For Ga2SbP (P-4m2), I searched for the share of Ga replaced by In that sets its lattice parameter a to 4.082 Å, within 0.020 Å, using PBEsol in VASP. The settings available to me were limited to 0, 25, 50, 75 and 100 %.

I began with 75 %, which gives 4.301 Å. Too high, but a single run does not show which way the value moves. A second run at 50 % gives 4.217 Å. A straight line through the last two runs reaches the target at about 10 %. The nearest setting available is 0 %, and it gives 4.075 Å. This falls within the tolerance, and I stopped there.